For Ba3ZrHf2O9 (P4/mmm), the strain along [001] under uniaxial stress giving a mean nearest-neighbour distance of 2.2188 Å (within 0.0010 Å) is determined by a series of LDA runs in VASP 6.6.1. No settings other than -3, -1.5, 0, +1.5 and +3 % were considered in the runs.

The search is started at 0 %, which gives 2.2306 Å.

So far the value is too high. −1.5 % is tried next, since stretching a crystal usually moves its atoms apart. It gives 2.2191 Å.

The target is thus met within the tolerance after two runs.